Which of 11 films that contain fluorine has an electron affinity of 1.457 eV, within 0.200 eV? You calculate the electron affinity for one candidate at a time with PBE0@PBE in GPAW. The structures come from an earlier relaxation with PBEsol, not with the method used here.

Previous calculations supply the band gap of all candidates, listed below.

```
candidate	crystal structure	film	band gap (eV)
Si3F(111)	–	9 Å, H-capped, F at the surface	2.15
Ba2HF3(11-20)	R3m	6.6 Å	4.62
ZnCdF4(100)	Cmmm	13.9 Å	5.38
SrCaF4(101)	P4/mmm	12.9 Å	9.23
PbF2(010)	Pnma	9.6 Å	6.26
SrF2(110)	fluorite	10.2 Å	8.16
Ca2PbF6(10-10)	P-3m1	6.8 Å	6.80
LiSbBr2F2(100)	Pmn2_1	3.9 Å	4.84
BaLiTeF(100)	P4/nmm	6.7 Å	3.04
NaPF6(001)	Fm-3m	3.9 Å	10.15
CsReN2F2(001)	C2/c	12.2 Å	3.19
```

We pick candidates with a simple rule that holds for films that contain fluorine: a larger band gap usually comes with a smaller electron affinity. SrCaF4(101) comes first, with an electron affinity of 0.727 eV. The result lies below the target. You move to a smaller band gap and pick SrF2(110) (8.16 eV), which yields 0.487 eV. Contrary to the rule, SrF2(110) moves away from the target. So the band gap is only part of the picture, and the search goes on. To raise the value, you take Ca2PbF6(10-10), with a smaller band gap (6.80 eV), and obtain 1.492 eV. The value is close enough to 1.457 eV, so this crystal is the answer.